**Search among sheets that contain sulfur for a specified effective hole mass**

To find which of 8 sheets that contain sulfur has an effective hole mass of 3.495 mₑ within 0.040 mₑ, calculations with PBE in CP2K were carried out candidate by candidate. The geometries were taken from an earlier relaxation with r2SCAN+D3(BJ).

The band gap of each candidate, as known from earlier calculations, is listed in the following table.

| candidate | form | band gap (eV) |
|---|---|---|
| WMo2Se3S3 | 2 layers | 1.1 |
| HfSeS | 2 layers | 0.9 |
| WMoSe2S2 | 2 layers | 1.3 |
| Hf2TiS6 | single layer | 0.7 |
| W2MoS6 | single layer | 1.7 |
| WMoS4 | 2 layers | 1.2 |
| PtSn2Se5S | single layer | 1.5 |
| W3SeS5 | 2 layers | 1.2 |

For sheets that contain sulfur, earlier results indicate that the effective hole mass is mostly larger where the band gap is larger. This was taken into account when the candidates were chosen. A value of 1.186 mₑ was obtained for the first candidate, WMo2Se3S3. A crystal with a larger band gap was needed after this low value, and W2MoS6, at 1.7 eV, was calculated, giving 3.499 mₑ. The result matches the target of 3.495 mₑ, and the search among the crystals was ended.